We want to find the biaxial strain in the (10-10) plane at which SiC (P6_3mc) has a volume per atom of 10.65 Å³, give or take 0.03 Å³. To find it, we run PET-OMat-S in UPET. We can only run the calculation at a fixed set of settings, namely -1, 0, +1 and +2 %.

Our first setting is 0 %, and it gives 10.49 Å³. The value so far is too low. We know that stretching a crystal usually gives it more volume, so the next setting should lie on the side that corrects this. That points to +2 %, which gives 10.85 Å³. If we draw a straight line through the last two runs, it reaches the target at about +0.9 %. The nearest setting we can use is +1 %, and that gives 10.66 Å³. That meets the target of 10.65 Å³ within the tolerance. The search took three runs in total.